**A crystal with the chosen lattice parameter a among crystals of space group R3m that contain nitrogen**

The question is which of 11 crystals of space group R3m that contain nitrogen has a lattice parameter a of 2.9664 Å, within 0.0400 Å. The lattice parameter a is calculated for one candidate at a time with SCAN in VASP. The following table gives the known mean atomic mass for every candidate.

| candidate | mean atomic mass (u) |
|---|---|
| ScAl2Ga2N5 | 30.84 |
| InBN2 | 38.41 |
| HfTiCN | 63.09 |
| AlInSbN | 69.39 |
| Ti4AlCN4 | 28.65 |
| NbCrCN | 42.73 |
| InBPN | 42.65 |
| TaNb2VN4 | 59.22 |
| GaInSbN | 80.08 |
| TiNbCN | 41.70 |
| Ti4VCN4 | 31.04 |

The choice is guided by earlier results for crystals of space group R3m that contain nitrogen. In these, crystals with a higher mean atomic mass mostly also have a larger lattice parameter a.

First candidate: ScAl2Ga2N5, with a lattice parameter a of 3.1890 Å.

Above target. The next choice is Ti4AlCN4, with a lower mean atomic mass of 28.65 u, giving 2.9903 Å.

This is the crystal that was looked for, so the search ends here.